Task: find which of 15 crystals that contain hafnium has a minimum direct gap of 2.32 eV, within 0.10 eV. The minimum direct gap is calculated for one candidate at a time with AM05 in SIESTA. The following formation energies come from earlier calculations on the candidates.

```
candidate,formation energy (eV/atom)
HfSn3F10 (Pmmm),-2.84
Mg2HfGeO6 (R3),-2.62
HfGe3F10 (Pmmm),-2.62
ZrHfO4 (P-4m2),-3.53
HfGeSn2O8 (Cm),-1.93
SrMgHfTiO6 (F-43m),-2.99
Ba2ZrHfO6 (P4/mmm),-3.47
HfWO5 (I4mm),-2.64
HfO2 (P2_1/c),-3.61
HfO2 (I4_1/amd),-3.55
HfSiO4 (P-4m2),-2.68
ZrHfTiSiO8 (I-4),-3.36
HfSi2GeO8 (Cmm2),-2.48
Sr3HfF10 (Pmmm),-4.02
Sr2HfSnO6 (I4/m),-2.88
```

Earlier results for crystals that contain hafnium indicate that those with a higher formation energy mostly have a smaller minimum direct gap, and the search uses this.

The search starts with ZrHfO4, whose minimum direct gap comes out as 4.25 eV. To lower the result, Mg2HfGeO6 is tried, with a higher formation energy of -2.62 eV/atom. It gives 3.96 eV. The result lies above the target, so the search moves to a higher formation energy. HfGeSn2O8, at -1.93 eV/atom, gives 1.92 eV. This is too low, so the next candidate has a lower formation energy: HfSi2GeO8, with -2.48 eV/atom. It gives 2.26 eV. The crystal therefore meets the target 2.32 eV, which completes the search.